The question is which strain along [001] under uniaxial stress gives Sr2TiSnO6 (I4/m) a volume per atom of 12.56 Å³, to within 0.01 Å³. I answered it with PET-MAD-S 1.6 calculations in UPET 0.3.1. Runs are only available at -0.75, 0, +0.75 and +1.5 %.

The first run, at 0 %, gives 12.60 Å³.

Since stretching a crystal usually gives it more volume and the value so far is too high, −0.75 % is the next setting to try. It gives 12.56 Å³. That is within the tolerance, so the search stops here.